Calculations with LDA, run in VASP, were set up to find the strain along [110] under uniaxial stress at which the density of PbS (rock salt) reached 7.85 g/cm³, give or take 0.01 g/cm³. Only a fixed set of settings was available for the simulations: -1.5, 0, +1.5 and +3 %.

A first calculation at 0 % yielded 7.93 g/cm³. With the current value too high, the search drew on a basic fact: stretching a crystal usually lowers its density. Following it, the next run was made at +1.5 % and gave 7.89 g/cm³. According to a linear estimate from the last two points, the target lay at about +3.0 %. The run at +3 %, the nearest setting, gave 7.85 g/cm³. That was close enough to 7.85 g/cm³, and the search ended after three runs.